# Searching crystals that contain zinc for a given minimum direct gap

The question is which of 13 crystals that contain zinc has a minimum direct gap of 2.2 eV, within 0.1 eV. I calculated the minimum direct gap with PBEsol in VASP, one candidate at a time.

From earlier calculations we already know the mean nearest-neighbour distance of every candidate:

```
candidate,structure,mean nearest-neighbour distance (Å)
MgZn2S3,P-3m1,2.525
Mg2Zn3Se2S3,R3m,2.379
ZnO2,Pa-3,1.689
ZnAl4CdO8,Cm,1.912
Cs4ZnHgCl8,Pm,2.673
KZnSb,P-6m2,2.964
Zn3TeO6,R3,1.969
MgZn4O5,C2/m,2.118
TiZnSb2S6,R3,2.405
MgZn2GeO4,Pm,1.966
MgZn3O4,R-3m,2.123
TiZn2SiO6,R3,1.847
MgZnPbS3,P3m1,2.627
```

What helps here is that, in earlier results for crystals that contain zinc, a larger mean nearest-neighbour distance has mostly come with a smaller minimum direct gap. So the mean nearest-neighbour distance can guide which one to check.

The first calculation is for Zn3TeO6. It gives 1.2 eV. That's too low, so next is a crystal with a smaller mean nearest-neighbour distance: ZnO2, at 1.689 Å. It gives 2.3 eV. It's within the tolerance, so this is the one. Total: two runs.